### Screening crystals of four elements for a target volume per atom

Among 9 crystals of four elements, a crystal with a volume per atom of 18.251 Å³, within 0.500 Å³, is sought. The candidates are calculated individually with PET-MAD-S 1.6 in UPET 0.3.1.

The mean atomic mass of each candidate is already known and is listed below.

| candidate | structure | mean atomic mass (u) |
|---|---|---|
| HfNbAlC | P6_3mc | 77.60 |
| Zn3Cd3Se2S4 | P3m1 | 68.30 |
| La2Al3Ga3Pt4 | P6/mmm | 112.35 |
| TaNb4C4N | Amm2 | 61.46 |
| BaCaTi2O6 | I-42m | 36.91 |
| Mg2MoC2F | P-6m2 | 31.26 |
| MgZn2WO6 | I4/m | 43.49 |
| HgSnPb3S5 | I4mm | 110.12 |
| Zr3Hf3CN5 | P31m | 74.27 |

For crystals of four elements, previous results indicate that the volume per atom is mostly larger where the mean atomic mass is higher. The choice of candidates is guided accordingly.

1. For the first candidate, TaNb4C4N, the volume per atom comes out as 11.492 Å³.
2. The last value being too low, La2Al3Ga3Pt4 follows, with a higher mean atomic mass of 112.35 u. It returns 18.532 Å³.

With this result inside the tolerance, the crystal is identified and the search stops.